## Choosing among crystals of three elements to match a set effective hole mass

The question here is which of 10 crystals of three elements has an effective hole mass of 0.8 mₑ, to within 0.1 mₑ. We calculate the effective hole mass for one candidate at a time with vdW-DF-C09 in SIESTA 5.4.2. From previous calculations, the band gap of each candidate is as follows.

| candidate | structure | band gap (eV) |
|---|---|---|
| MoSeS | P-6m2 | 0.70 |
| Mg3TeSe2 | I-4m2 | 2.12 |
| Bi4Se3S3 | P2/m | 0.30 |
| HfPtSi | half-Heusler | 1.32 |
| Cs2ClF | P4/mbm | 5.16 |
| ZrHfS4 | P-4m2 | 0.66 |
| TaSbO5 | Pm | 0.59 |
| CdZnS2 | P3m1 | 1.35 |
| AlGaSe5 | I-4 | 1.55 |
| TiGe2O6 | C2/c | 3.05 |

For crystals of three elements, previous results suggest that the effective hole mass is usually larger when the band gap is larger. This steers the search.

The search begins with Cs2ClF, giving 1.2 mₑ.

The result is too high. Choosing a smaller band gap, we take TiGe2O6, whose band gap is 3.05 eV, and get 2.1 mₑ.

Against the rule of thumb, TiGe2O6 ends up further from the target. The band gap is therefore only part of the picture, and the search continues. Since the value is too high, a crystal with a smaller band gap comes next. That is Bi4Se3S3, at 0.30 eV, and it yields 0.2 mₑ.

From a straight line through the last two results, the band gap we want is about 1.17 eV. The nearest remaining candidate is HfPtSi (1.32 eV), giving 0.5 mₑ.

The linear estimate from the last two results is a band gap of about 2.34 eV. The closest remaining candidate is Mg3TeSe2, at 2.12 eV, which gives 0.8 mₑ.

That makes this the crystal we were after, and the search is complete.